Using PBE in VASP, we searched for the biaxial strain in the (001) plane that brings the volume per atom of ZrTiNbN3 (Imm2) to 10.982 Å³, with a tolerance of 0.020 Å³. The set of settings we were able to run comprises -0.8, 0, +0.8 and +1.6 % and nothing else.

Our starting point was +1.6 %, where the calculation gave 11.085 Å³. Since stretching a crystal usually gives it more volume, and the value found so far was too high, the search shifted to 0 %, where the result was 10.877 Å³. The last two runs, joined by a straight line, point to about +0.81 %. At +0.8 %, the nearest setting we could use, the calculation gave 10.979 Å³. That is close enough to the target of 10.982 Å³, and no further runs were needed.